Among 15 crystals that contain arsenic, we look for one with a band gap of 1.058 eV, to within 0.070 eV. Each candidate is calculated in turn, with PBEsol in Quantum ESPRESSO. The crystal structures had been relaxed beforehand, using PBE.

The mean atomic mass is already known for every candidate, as listed below.

| candidate | structure | mean atomic mass (u) |
|---|---|---|
| TaNb2AsO10 | Pm | 43.0 |
| Ga4Sb3As | P3m1 | 89.9 |
| Al3SbAs2 | Imm2 | 58.8 |
| KFe2As2 | I4/mmm | 60.1 |
| Ca2Mg4Bi3As | Cm | 87.9 |
| Zn2As2O7 | C2/m | 35.7 |
| Al2SbAs | R3m | 62.7 |
| Ga4As3P | R3m | 66.8 |
| Ga4SbAs2N | Pm | 70.6 |
| BaCuRuAs2 | I-4m2 | 90.4 |
| CaAs2H4O8 | P-1 | 21.5 |
| Ga2AsP | Pmn2_1 | 61.3 |
| MoAs | Pnma | 85.4 |
| GaInAs2 | P3m1 | 83.6 |
| In8As7P | Pm | 92.1 |

Earlier results give a guide for crystals that contain arsenic: when the mean atomic mass is higher, the band gap is mostly smaller.

1. The first candidate, KFe2As2, comes out at 0.000 eV.
2. Below the target, so we choose Zn2As2O7, whose mean atomic mass of 35.7 u is lower, and obtain 1.705 eV.
3. By a linear estimate, the target should sit at a mean atomic mass near 45.0 u. So we try TaNb2AsO10, whose mean atomic mass of 43.0 u is closest, and obtain 1.287 eV.
4. Too high, so we move to a higher mean atomic mass and try Al3SbAs2 (58.8 u), which gives 1.018 eV.

This is the crystal we were looking for, found after four runs.